# A search among crystals of four elements for a chosen minimum direct gap

Goal: a minimum direct gap of 1.95 eV, to within 0.20 eV. The candidates are 15 crystals of four elements. optB88-vdW calculations in CP2K 2026.2 are run for one at a time. All structures come from an earlier relaxation with PBEsol.

Each candidate comes with a known mean atomic mass:

| candidate | structure | mean atomic mass (u) |
|---|---|---|
| Mg2Cd4Te3Se3 | P3m1 | 93.2 |
| ZrPbSeO2 | P4/mmm | 81.9 |
| Li6HS2Cl | C2 | 14.2 |
| Ga2InBN4 | Pm | 40.1 |
| AlTlAsP | P3m1 | 84.3 |
| TiZnCu2S4 | I-42m | 46.1 |
| LaScInN3 | I4mm | 56.8 |
| Li6HS2I | C2 | 23.4 |
| Mg3Cd5SeS7 | P3m1 | 58.6 |
| Na2TaNbO6 | P4/mmm | 41.6 |
| SrAlGeH | P3m1 | 47.1 |
| Al2In3BN6 | Cm | 41.1 |
| TlBiTeSe | R3m | 155.0 |
| LaMg2TaO6 | R-3 | 46.4 |
| Zn5TeSe2S2 | Imm2 | 67.7 |

Among crystals of four elements, a higher mean atomic mass mostly goes with a smaller minimum direct gap. Earlier results show this. We use it to pick the next candidate.

For AlTlAsP, the first candidate, the calculation gives 0.16 eV. Too low. We move to a lower mean atomic mass and pick Na2TaNbO6 (41.6 u). The result is 2.04 eV. The result matches 1.95 eV within the tolerance. The search among the crystals stops here.